A survey of crystals of space group R3m in pursuit of a target effective hole mass

Which of 8 crystals of space group R3m has an effective hole mass of 0.501 mₑ, within 0.010 mₑ? The effective hole mass is calculated with PBE+D3 in SIESTA, one candidate at a time. Relaxation of the crystal structures preceded these calculations and was carried out with PBEsol. For each candidate, the minimum direct gap is already known from previous calculations:

```
candidate	minimum direct gap (eV)
MgZn4S5	2.6
Al4GaSb3P2	0.3
AlGa4Sb5	0.3
AlInCdO4	1.1
Zn5SeS4	2.0
GaBSbAs	1.0
MgZn3HgS5	1.2
Mg2Cd2HgS5	1.2
```

Among crystals of space group R3m, previous calculations indicate that a larger minimum direct gap usually goes with a larger effective hole mass. This trend informs which candidate to examine next. For Zn5SeS4, the first crystal examined, the result is 0.423 mₑ. With the value below the target, MgZn4S5 is chosen for its larger minimum direct gap of 2.6 eV. Its result is 0.500 mₑ. That matches the target of 0.501 mₑ, so this crystal is the one being looked for.